The question is at which pressure the change in volume per atom of MgSiO3 (R-3) reaches -1.478 %, within 0.200 %. Calculations with PBEsol in VASP are used to answer it. Calculations are available only at 3, 6, 9 and 12 GPa.

Starting at 12 GPa, the calculation returns -5.186 %.

The opening run, at an outermost setting, returned a value below the target. All remaining candidates lie on one side of it. The search continues with 9 GPa, which gives -4.022 %.

A linear estimate from the last two results points to about 2.4 GPa. The closest setting that can be used is 3 GPa. It yields -1.442 %.

The target of -1.478 % is thus met within the tolerance. The search ends after three runs.